Which of 12 crystals of three elements has a mean nearest-neighbour distance of 2.67 Å, to within 0.03 Å? To answer this, the mean nearest-neighbour distance is calculated for one candidate at a time, with PET-MAD-S 1.6+D3(BJ) in UPET 0.3.1. The table below gives the mean atomic mass of each candidate, which is known in advance.

| candidate | mean atomic mass (u) |
|---|---|
| YGaN2 (P3m1) | 46.66 |
| Mg3ZnO4 (R-3m) | 25.29 |
| Mg2Zn3S5 (R3m) | 40.51 |
| YNbO4 (I-4m2) | 40.97 |
| La2PbS4 (I-42d) | 87.61 |
| GaInS2 (P3m1) | 62.17 |
| Rb2PdCl4 (P4/mmm) | 59.88 |
| Cd3Te2S (I-4m2) | 104.08 |
| Li2BrCl (Fd-3m) | 32.31 |
| BaZn2F6 (P-3m1) | 42.45 |
| Zr3TiO8 (I4/mmm) | 37.46 |
| GaInAs2 (P-4m2) | 83.60 |

Within crystals of three elements, earlier calculations suggest that a higher mean atomic mass usually comes with a larger mean nearest-neighbour distance. That tendency guides which candidate is tried next.

Starting with GaInS2, we obtain a mean nearest-neighbour distance of 2.43 Å. Since the value falls short of the target, the next candidate should have a higher mean atomic mass. This is GaInAs2, at 83.60 u, which yields 2.51 Å. The result is below the target. We therefore move to a higher mean atomic mass and take Cd3Te2S (104.08 u), which gives 2.69 Å. Since this agrees with 2.67 Å, the crystal sought has been found, after three runs.